### Adjusting pressure to reach a target maximum atomic spin moment in Mn (Fmmm)

Target for this search: a maximum atomic spin moment of 0.89 μB for Mn (Fmmm), within 0.03 μB, set by choosing the pressure. The runs are done with PBEsol in VASP. Relaxation of the structures had been done with PBE before this step. The available settings are 0, 5, 10, 15 and 20 GPa, and runs at settings in between are not possible.

Starting at 0 GPa, the calculation gives 1.44 μB.
Starting from an end setting gave a result that is too high. The search therefore proceeds in the one direction left open, to 5 GPa, where the result is 1.32 μB.
The linear estimate through the last two points is about 22.9 GPa. At 20 GPa, the nearest setting available, the result is 0.91 μB.
Being within the tolerance, this result concludes the search.